The question for Pb3SeS2 (I4/mmm) is at which biaxial strain in the (001) plane its band gap reaches 0.936 eV, within 0.010 eV. We answer it with GLLB-SC calculations in GPAW. The geometries were taken as relaxed with PBEsol, a different method from the one used for these results. We can run the calculations at -1, -0.5, 0, +0.5 and +1 % and at no other settings.

We start at 0 % and get 0.825 eV. That is too low, and one run does not show which way to move, so the second run goes at −0.5 %. It gives 0.764 eV. A linear estimate from the last two points puts the target near +0.91 %, so we run the closest setting, +1 %, and get 0.934 eV. Good enough: it is inside the tolerance band around 0.936 eV, so no further runs are needed.